From a pool of 9 crystals of space group Imma, one candidate at a time is calculated with LAK in VASP, with the goal of finding a minimum direct gap of 1.13 eV to within 0.20 eV. The crystal structures had previously been relaxed with PBEsol.

The candidates and their known values of the mean atomic mass are given in the following table.

```
candidate  mean atomic mass (u)
BaZrPb2O7                    69
BaZrGe2O7                    44
SrSnO3                       51
YAlO3                        33
SrTiO3                       37
HfSnS4                       71
SrZrO3                       45
LaAlO3                       43
Mg2SiO4                      20
```

Previous results for crystals of space group Imma reveal an inverse correlation: those with a higher mean atomic mass mostly exhibit a smaller minimum direct gap. This informs the order of evaluation.

The initial calculation, for LaAlO3, returns a minimum direct gap of 4.59 eV.

With the value too high, a higher mean atomic mass is sought, and HfSnS4 (71 u) is selected. It returns 1.08 eV.

This crystal therefore meets the criterion of 1.13 eV, and the search concludes after two runs.